At which pressure does the band gap of Na3CuI4 (R-3m) reach 1.832 eV, within 0.001 eV? Calculations with PBEsol in FLEUR can answer this. The crystal structures were relaxed beforehand with a different method, PBE. Runs were possible at a fixed set of settings only. These were 0, 0.5, 1, 1.5 and 2 GPa.

At 0 GPa, the calculation gives 1.652 eV. With 0.5 GPa, the value is 1.720 eV. This setting comes next because the first run, at one end of the range, gave a value that was too low. Only one side was left to try. Fitting a straight line to the last two runs gives about 1.32 GPa. So the next run is at 1.5 GPa. It gives 1.832 eV. That is within the tolerance, and the search ends.